Using VASP and LDA, we sought the biaxial strain in the (001) plane at which the maximum atomic spin moment of Mn3FeNi12 (P4/mmm) comes to 2.87 μB, with a tolerance of 0.01 μB. The calculations are limited to 0, +1.5, +3 and +4.5 %.

At 0 %, the starting value is 2.81 μB. With the first run at an extreme setting and its value too low, the search can only continue to one side. +3 % gives 2.87 μB. That is within tolerance, so no further run is needed. The search took two runs.